## Search among crystals that contain arsenic for a set maximum zone-centre phonon frequency without LO shift

Task: find which of 11 crystals that contain arsenic has a maximum zone-centre phonon frequency without LO shift of 374.11 cm⁻¹, within 10.00 cm⁻¹. The maximum zone-centre phonon frequency without LO shift is calculated for one candidate at a time, with PET-OMAD-S in UPET 0.3.1. The table lists the mean nearest-neighbour distance for each candidate, from earlier calculations.

| candidate | structure | mean nearest-neighbour distance (Å) |
|---|---|---|
| ScAsS2 | C2/c | 2.487 |
| HgSnAsN | P3m1 | 2.262 |
| SrAs | P-62m | 2.845 |
| In6AsPN4 | P3m1 | 2.245 |
| Ga3SbAs2 | P3m1 | 2.481 |
| BaAuAs | P6_3/mmc | 2.892 |
| Al2InAsP2 | Imm2 | 2.422 |
| In7As2N5 | R3m | 2.247 |
| Nb4As3P | Cm | 2.552 |
| Ga6AsP5 | C222 | 2.362 |
| Ni2AsP | P-6m2 | 2.353 |

Earlier results on crystals that contain arsenic are used here. In that group, the maximum zone-centre phonon frequency without LO shift is mostly lower where the mean nearest-neighbour distance is larger.

We start with Ga3SbAs2. Result: 250.60 cm⁻¹.

The value falls short. A crystal with a smaller mean nearest-neighbour distance should help. HgSnAsN, at 2.262 Å, gives 540.98 cm⁻¹.

By a straight line through the last two results, the target lies near 2.388 Å in mean nearest-neighbour distance. Ga6AsP5 is closest at 2.362 Å. It gives 367.56 cm⁻¹.

The target was 374.11 cm⁻¹. This crystal meets it, so the search stops.